Which of 9 sheets that contain oxygen has an electron affinity of 4.28 eV, within 0.10 eV? The electron affinity is calculated for one candidate at a time with r2SCAN+D3(BJ) in VASP 6.6.1. Geometries come from an earlier relaxation with PBE+D3(BJ).

Known values of band gap, from earlier calculations, are collected in the table below for all candidates.

```
candidate,form,band gap (eV)
NdIO,single layer,1.6
PbO,4 layers,2.2
MgSn2O3,2 layers,1.3
LaBiS2O,2 layers,0.8
SnO2,single layer,3.2
Na2SnH6O6,single layer,4.6
SnPbO2,2 layers,1.9
MgZnH4O4,2 layers,3.3
SnO,single layer,3.4
```

Since earlier results for sheets that contain oxygen show a smaller electron affinity mostly where the band gap is larger, the candidates are chosen with this in mind.

Starting with SnO, the calculation gives 2.32 eV.

Since the result is too low, the next candidate has a smaller band gap. SnPbO2, with 1.9 eV, gives 3.66 eV.

According to a straight line through the last two results, the target corresponds to a band gap near 1.2 eV. MgSn2O3, whose band gap of 1.3 eV is closest among those left, yields 3.76 eV.

The next candidate, LaBiS2O, has a smaller band gap (0.8 eV), as the last result was too low. It gives 4.44 eV.

Search outcome: the results so far and the rule guiding the search indicate that the wanted crystal should have a band gap between 0.8 eV and 1.3 eV. None of the untried candidates falls in that range. The closest value found was that of LaBiS2O, at 4.44 eV, after four runs.